The aim here is to find the biaxial strain in the (0001) plane at which Ga5As4P (R3m) attains a minimum direct gap of 1.137 eV, to within 0.010 eV. The answer comes from calculations with HSE03, run in VASP 6.6.1. Relaxation of the crystal structures preceded these calculations and was carried out with r2SCAN. Calculations are available only at the following settings: 0, +0.5, +1 and +1.5 %.

The first run, at +0.5 %, gives 1.341 eV.

The result is too high. To learn which way the value moves, a second calculation is made at 0 %, which returns 1.405 eV.

The change was in the wrong direction, and the next calculation is placed on the other side, at +1 %. The result is 1.236 eV.

A linear estimate from the two most recent results points to roughly +1.59 %. The closest setting that can be used is +1.5 %, and it yields 1.134 eV.

The search is complete after four runs: at +1.5 % the value is 1.134 eV, within the tolerance.